## The strain along [111] under uniaxial stress at which AlAs (zinc blende) has the wanted volume per atom

The question is which strain along [111] under uniaxial stress gives AlAs (zinc blende) a volume per atom of 22.93 Å³, to within 0.02 Å³. I answered it with PBEsol calculations in VASP. Runs are only available at -1.5, -0.75, 0, +0.75 and +1.5 %.

The first run, at −1.5 %, gives 22.73 Å³.

So far the result is too low. Because stretching a crystal usually gives it more volume, the setting moves to −0.75 %, which gives 22.82 Å³.

Drawing a straight line through the last two results gives about +0.17 %. At 0 %, the closest setting, the result is 22.92 Å³.

This is within the tolerance, and the search is done.